The goal is a band gap of 3.0 eV, with a tolerance of 0.2 eV. We go through 11 crystals of four elements one at a time and calculate the band gap with HSE06 in VASP. All calculations use structures relaxed beforehand with PBEsol. We already know the mean atomic mass of each candidate. The values follow.

| candidate | mean atomic mass (u) |
|---|---|
| FeRuBi2O6 (P4/mmm) | 67.09 |
| Ba3Sn2B6O16 (P-1) | 35.94 |
| CsTiTlH6 (P3m1) | 43.47 |
| CdPb2SeS2 (P3m1) | 111.65 |
| K2NaAlF6 (Fm-3m) | 24.22 |
| TiPbSO2 (P4mm) | 63.83 |
| ZnCu2GeSe4 (I-42m) | 72.62 |
| LiFeNO4 (Pnma) | 20.11 |
| ZrTi2WO8 (Pmmm) | 41.57 |
| BaSrTi2O6 (Cm) | 41.67 |
| RbYTeO (Pmm2) | 79.49 |

Earlier results for crystals of four elements show that those with a higher mean atomic mass mostly have a smaller band gap. This guides the choice of the next candidate.

For the first candidate, TiPbSO2, the calculation yields a band gap of 1.6 eV.

This is too low, so the next candidate has a lower mean atomic mass: CsTiTlH6, at 43.47 u. It gives 2.4 eV.

From a straight line through the two latest points, the target lies at a mean atomic mass of about 28.20 u. Among the rest, K2NaAlF6 with 24.22 u is closest. It returns 9.4 eV.

We next calculate BaSrTi2O6, whose mean atomic mass of 41.67 u lies nearest to the estimate of about 41.82 u from a straight line through the last two results. It gives 3.5 eV.

This concludes the search with no crystal found. The data collected so far, together with the rule that steers the search, require mean atomic mass between 41.67 u and 43.47 u for a crystal at 3.0 eV. None of the remaining candidates meets this condition. The closest case is that of BaSrTi2O6, at 3.5 eV, and the search stops after four runs.